Which of 11 crystals of space group P4/mmm that contain fluorine has a band gap of 1.397 eV (tolerance 0.200 eV)? Candidates are evaluated sequentially with PBE in FLEUR MaX-R8.1. The calculations used structures relaxed at the PBEsol level.

Known values of mean atomic mass for all candidates are as follows.

```
candidate	mean atomic mass (u)
Rb2ClF	56
YBi2O4F	74
Ba2SbF	104
CdPbF4	66
K2AlF5	25
YH2F	27
AlAg2F5	42
RbLiMgF4	28
YHF2	32
LiAgF2	38
Tl2BrF	127
```

Earlier results for crystals of space group P4/mmm that contain fluorine show that a higher mean atomic mass mostly accompanies a smaller band gap. This trend guides the choice of candidates. Starting with AlAg2F5, the band gap is 1.760 eV. Since the result is too high, the next candidate has a higher mean atomic mass. Rb2ClF, with 56 u, gives 4.905 eV. The result for Rb2ClF moved away from the target, contrary to the rule of thumb, indicating that mean atomic mass is not the only factor. The next candidate, Ba2SbF, has a higher mean atomic mass of 104 u, chosen because the last result was too high. Its result is 0.000 eV. The result is too low. Next is a crystal with a lower mean atomic mass: YBi2O4F, with 74 u. It gives 1.260 eV. This is the crystal that was sought, and the search ends.